The biaxial strain in the (001) plane at which Si4Sn (I-4m2) reaches a chosen density

The question is which biaxial strain in the (001) plane gives Si4Sn (I-4m2) a density of 3.402 g/cm³, to within 0.007 g/cm³, and it is answered by PET-MAD-S 1.6 calculations in UPET 0.3.1. Calculations are available only at -2, -1, 0, +1 and +2 %, so the answer has to be chosen from among these settings.

At 0 %, the first run gives a value of 3.367 g/cm³. As the value we have is too low, we use the fact that stretching a crystal usually lowers its density to decide where to go next. This points to -2 %, for which the calculation gives 3.445 g/cm³. On a straight line through the last two points, the target lies at about -0.9 %. The closest setting we can use is -1 %, and there the result is 3.405 g/cm³. The result agrees with 3.402 g/cm³ to within the tolerance, and no further runs are needed.